# Search over volume per atom for a given pressure in Ta (Pm-3m)

At which volume per atom does the pressure of Ta (Pm-3m) reach 24.5 GPa, within 2.0 GPa? This is answered with r2SCAN calculations in VASP. Calculations can be carried out only at the following settings: 17.804, 18.613, 19.359, 20.233, 20.346, 20.481, 21.041, 21.851 and 22.66 Å³.

Starting at 20.346 Å³, the result is 0.5 GPa. It is known that a smaller volume means a higher pressure. With the current value too low, the search moves to 18.613 Å³, and the run returns 15.3 GPa. Next, a linear estimate through the last two runs gives about 17.54 Å³, so the run is made at 17.804 Å³, the nearest available. It gives 25.3 GPa. That result lies within the tolerance, so the search stops here after three runs.